The question here is which of 11 crystals that contain oxygen has an effective hole mass of 0.4 mₑ, within 0.1 mₑ. We calculate the effective hole mass for one candidate at a time, using r2SCAN in VASP 6.6.1. The table below gives the band gap for each candidate, taken from earlier calculations.

```
candidate   structure  band gap (eV)
SrHfSi3O9       P-6c2            5.4
Al2SiO5           P-1            6.6
Lu2Si2O7        Fd-3m            5.7
Na2Bi2SO3        Imm2            1.9
MgHfTiO5         Amm2            3.5
PbSbAsO6         P312            2.7
SrPbO3         P6_3mc            1.8
Gd2TeO2        I4/mmm            1.4
MgZn3O4         I-42m            1.8
MgZrCdGeO6         R3            3.7
LaLuO3           Pnma            4.7
```

For crystals that contain oxygen, earlier calculations show that the effective hole mass is mostly larger where the band gap is larger. We made use of this trend when choosing candidates. Our first candidate, SrPbO3, gives an effective hole mass of 2.2 mₑ. Since the value is too high, the next choice is Gd2TeO2, with a smaller band gap of 1.4 eV. Its result is 0.4 mₑ. This is within the tolerance of the target value, so this crystal is the one we wanted and no further candidates need to be checked.